## Data for NaAuC2N2 (R-3): volume per atom against biaxial strain in the (0001) plane

For NaAuC2N2 (R-3), the biaxial strain in the (0001) plane is to be found at which the volume per atom equals 17.11 Å³ to within 0.03 Å³. The question is answered by calculations with PBEsol, using VASP. No settings other than -1, -0.5, 0, +0.5 and +1 % were considered in the calculations.

The first run, at +1 %, gives 17.24 Å³. The next run used 0 %, which gave 16.98 Å³. This setting was chosen on the side indicated by physics, since stretching a crystal usually gives it more volume and the preceding value was too high.

A straight line through the last two runs reaches the target at about +0.50 %. The nearest available setting is +0.5 %, which gives 17.11 Å³. This value lies within the tolerance, so the search was concluded after three runs.